## Screening of crystals with the spinel structure for a chosen minimum direct gap

The question is which of 9 crystals with the spinel structure has a minimum direct gap of 1.75 eV, within 0.20 eV. The minimum direct gap is calculated with PBEsol in SIESTA, one candidate at a time. The table lists the known mean atomic mass of each candidate.

```
candidate  mean atomic mass (u)
Sc2CdO4                   38.05
Mg2TiO4                   22.92
Na2WO4                    41.97
Ga2CdS4                   54.30
Al2CdS4                   42.09
CdRh2O4                   54.60
Lu2ZnS4                   77.65
In2CdS4                   67.18
ZnAl2S4                   35.37
```

Guide for the search: earlier results for crystals with the spinel structure. In these, the minimum direct gap is mostly smaller where the mean atomic mass is higher.

The first candidate is In2CdS4. Its minimum direct gap comes out as 1.41 eV.

The last result is too low. A crystal with a lower mean atomic mass is next. This is CdRh2O4, with a mean atomic mass of 54.60 u. It gives 0.75 eV.

The step to CdRh2O4 went the wrong way. The mean atomic mass is therefore not the only factor. Since the value is too low, Al2CdS4 follows. Its mean atomic mass of 42.09 u is lower. The calculation gives 2.53 eV.

Since the value is too high, Ga2CdS4 follows. Its mean atomic mass of 54.30 u is higher. The calculation gives 1.72 eV.

The condition is fulfilled by this crystal. No further candidates are examined.